Search over the biaxial strain in its plane for CdPbO2 (single layer), target mean nearest-neighbour distance 2.2103 Å, tolerance 0.0020 Å. Method PBEsol, program GPAW. Available settings for the runs: -2, -1, 0, +1 and +2 %. No other values can be run.

The first calculation, at +2 %, yields 2.2391 Å. The value is too high. Stretching a crystal usually moves its atoms apart, so the search moves to +1 %, which gives 2.2286 Å.

A linear estimate gives about -0.7 %. Run at -1 %, nearest possible: 2.2099 Å. That meets the target 2.2103 Å within tolerance. Search stopped after three runs.